Here 9 crystals that contain nickel are checked one at a time for a net spin moment per atom of 1.186 μB, to within 0.030 μB, using PBE in Quantum ESPRESSO 7.5.

Here is the volume per atom of each candidate, from earlier calculations.

```
candidate  structure  volume per atom (Å³)
FeNiCuPd        Pmm2                  12.7
Sr2Ni2O5      P4/mmm                  12.5
MnAlNi6       P4/mmm                  11.3
FeNi3           Pmmn                  11.1
FeCo2Ni         P4mm                  11.1
Ni5Pd          P-6m2                  11.8
Co2NiIr       P4/mmm                  12.0
Fe2NiO3       I4/mmm                   9.6
FeNi2Pt          R3m                  12.6
```

For crystals that contain nickel, the volume per atom and the net spin moment per atom have mostly moved in opposite directions in earlier results. So we pick candidates with that in mind.

First up is Co2NiIr, with a net spin moment per atom of 1.095 μB. That is too low, so next is a crystal with a smaller volume per atom. This is Ni5Pd, at 11.8 Å³, and it gives 0.622 μB. Against the rule of thumb, Ni5Pd ends up further from the target. The volume per atom is not the only thing that matters here. Since the result is too low, we turn to FeNi3, which has a smaller volume per atom (11.1 Å³). It gives 1.175 μB. This is the one. No further candidates are needed.